To find out at which biaxial strain in the (0001) plane the maximum zone-centre phonon frequency without LO shift of LuSi2 (P6/mmm) equals 367.5 cm⁻¹ to within 2.0 cm⁻¹, a series of PBE calculations was run in GPAW. Only the settings 0, +0.5, +1 and +1.5 % were available for the runs.

I started with a run at 0 %, which gives 402.5 cm⁻¹. Run one used an end setting and came out too high. That leaves settings on one side only. Next is +1 %, which gives 379.2 cm⁻¹. According to a straight line through the last two points, the target lies at about +1.50 %. The nearest setting that can be used is +1.5 %, which gives 367.8 cm⁻¹. That is within the tolerance, so this run concluded the search.